Finding a target density among crystals of space group R3

The goal is to find, among 12 crystals of space group R3, one with a density of 5.487 g/cm³ ± 0.300 g/cm³. Each candidate is calculated with PW91 in SIESTA. The candidates and their known mean atomic masses are listed here.

```
candidate	mean atomic mass (u)
Ga4Ni3Pt	81.26
Al4Ni3Pt	59.89
V3GaO6	31.85
Nb3AlPtMo3	98.58
Sc2AlGaO6	28.26
V3InO6	36.36
NaLiTaNbO6	39.98
In4Ni3Pt	103.80
Sc3AlO6	25.78
Nb3AlPtW3	131.54
Na2TaNbO6	41.58
Sc2AlInO6	32.77
```

For crystals of space group R3, earlier results link a higher mean atomic mass to a higher density in most cases. This trend guides which candidate is tried next.

For V3InO6, the first candidate, the calculated density is 2.680 g/cm³. Since the value is too low, we choose Al4Ni3Pt, whose mean atomic mass is higher at 59.89 u. The result is 7.607 g/cm³. The last two results, on a straight line, reach the target at a mean atomic mass of about 49.77 u. We take Na2TaNbO6 (41.58 u), the nearest remaining, and get 5.627 g/cm³. This crystal matches the target of 5.487 g/cm³, and the search ends after three runs.